We have 17 crystals that contain zinc and want one whose formation energy is −2.0451 eV/atom, give or take 0.0700 eV/atom. The formation energy is calculated with SevenNet-l3i5 in SevenNet 0.13.0, one candidate at a time. The mean atomic mass is already known for every candidate and is listed below.

```
candidate,structure,mean atomic mass (u)
MgZnO2,Cmmm,30.4
MgZnO2,P4/mmm,30.4
ZnGeP2,I-42d,50.0
MgZnSe2,P3m1,61.9
MgZn4SnO6,Cm,41.7
MgZn3Cu2O6,R3,37.0
ZnHgS2,P3m1,82.5
Mg2Zn4CdSnO8,P1,41.8
MgZn7Se8,Pm,69.6
ZnCdSn2O6,Cm,51.1
Mg5Zn2Al,Amm2,34.9
K4ZnP2,R-3m,40.5
Zn3TeSeS,P3m1,72.5
Zn3SiO5,R3m,33.8
ZnIn4CdO8,F-43m,54.6
ZnTe,zinc blende,96.5
CaZn3O4,Amm2,37.5
```

Previous calculations on crystals that contain zinc show a pattern: where the mean atomic mass is higher, the formation energy is mostly higher as well. This steers our choice.

The first candidate is Mg2Zn4CdSnO8, and it gives −1.5792 eV/atom. To bring the value down to the target, we chose a crystal with a lower mean atomic mass, namely MgZnO2 (Cmmm) at 30.4 u. The result is −2.0143 eV/atom. This crystal meets the target of −2.0451 eV/atom, which completes the search.